We want the volume per atom of GaMo4Se8 (F-43m) to be 19.79 Å³, within 0.03 Å³. The question is which biaxial strain in the (001) plane gives this. Calculations with PBEsol in GPAW answer it. The runs can be done at -1.6, -0.8, 0, +0.8 and +1.6 %. No other settings are possible.

First, a run at 0 %. This gives 19.95 Å³. We have a value that is too high. It is known that stretching a crystal usually gives it more volume. This points to -0.8 % as the next setting. That run gives 19.78 Å³. That is within the tolerance, and no further run is needed.